Goal: find which of 15 crystals of four elements comes to a mean nearest-neighbour distance of 2.143 Å, within 0.030 Å. I ran PBEsol+U in Quantum ESPRESSO 7.5, one candidate after another. The table below lists the mean atomic mass of each candidate, which was already known.

```
candidate    structure  mean atomic mass (u)
AlCdSbSe           R3m                  85.0
Mg2Hg2Te3S        Pmm2                 108.1
LaTaGe2O8        I-4m2                  49.4
Ba2TiSnO6        Fm-3m                  53.7
ZnAlSbSe           R3m                  73.3
ScZnGaO4           R3m                  34.9
AlIn2Cu3O6       P-3m1                  45.3
GaIn2Cu3O6       P-3m1                  48.8
InGaZnO4           R3m                  44.8
Al3CuAs2Se2      P-4m2                  56.5
LaTi2TaO8        I-4m2                  45.3
LaTaSi2O8        I-4m2                  42.0
Sr2YFeO6         Fm-3m                  41.6
Ba2HfPbO6       P4/mmm                  75.6
Sr2TiMnO6        Fm-3m                  37.4
```

For crystals of four elements, earlier results point to a pattern: a higher mean atomic mass usually comes with a larger mean nearest-neighbour distance. That is what I went by here.

For AlIn2Cu3O6, the first one I calculated, the mean nearest-neighbour distance is 1.911 Å.

That is too low, so next is a crystal with a higher mean atomic mass: Al3CuAs2Se2, with 56.5 u. It gives 2.431 Å.

By a straight line through the two latest results, the target lies near a mean atomic mass of 50.3 u. So next is LaTaGe2O8, at 49.4 u: 1.844 Å.

Linear estimate: mean atomic mass of about 53.0 u. Nearest candidate left: Ba2TiSnO6 (53.7 u), result 2.163 Å.

This crystal fits the target within the tolerance, and I stopped the search after four runs.